We searched for the pressure that brings the mean nearest-neighbour distance of LaYAl2O6 (P4/mmm) to 1.993 Å within 0.003 Å, calculating each setting with PBEsol in VASP. The available runs are restricted to 0, 5, 10 and 20 GPa, and intermediate settings were not computed.

Starting at 20 GPa, we obtain 1.954 Å. The value so far is too low, and since pressure usually brings the atoms closer together, the next run moved to 10 GPa, which gave 1.978 Å. From a straight line through the two latest points, the target should lie at about 3.7 GPa. The closest setting, 5 GPa, gives 1.991 Å. With this the target of 1.993 Å is met within the tolerance, and the search is complete.

Taken together, the runs described above are shown in the table below in the sequence in which they were done.

```
pressure (GPa)  mean nearest-neighbour distance (Å)
20                                            1.954
10                                            1.978
5                                             1.991
```